## Search over biaxial strain in the (001) plane for a target strain normal to the plane in HfTiSi2O8 (I-4m2)

At which biaxial strain in the (001) plane does HfTiSi2O8 (I-4m2) attain a strain normal to the plane of 2.0 %, within 0.2 %? The question was addressed by a series of PET-OMat-S calculations in UPET. The runs are restricted to the settings -2.4, -1.2, +1.2 and +2.4 %.

An initial calculation at +2.4 % resulted in -1.5 %.

As the result is too low and a crystal that is stretched in a plane usually gets thinner across it, the search was moved accordingly. With +1.2 %, -0.8 % was obtained.

Joining the last two results by a straight line puts the target at roughly -3.6 %. At -2.4 %, the nearest available setting, the result was 1.9 %.

With this result inside the tolerance, the search was concluded after three runs.